### Finding the pressure that gives CaHfAl2O6 (Imm2) a chosen lattice parameter c

At what pressure does the lattice parameter c of CaHfAl2O6 (Imm2) reach 5.1009 Å, within 0.0030 Å? We answer this with calculations using PBEsol in GPAW. Only the following settings are available for runs: 0, 3, 6, 9 and 12 GPa.

The run at 0 GPa comes first and gives 5.1481 Å. At this stage the value is too high. Physics helps with the next step: pressure usually shortens the lattice parameters. We therefore choose 6 GPa, which gives 5.1191 Å. The linear estimate from the last two runs is about 9.8 GPa. The nearest setting we can use is 9 GPa, and it yields 5.1057 Å. Still short of the target, we go on in the same direction to 12 GPa, which yields 5.0928 Å. The available settings 9 GPa and 12 GPa are neighbours, and the target of 5.1009 Å lies between their results, yet neither result is within the tolerance. The closest of the two is 9 GPa, with 5.1057 Å. A straight line between the two results reaches the target at about 10.1 GPa.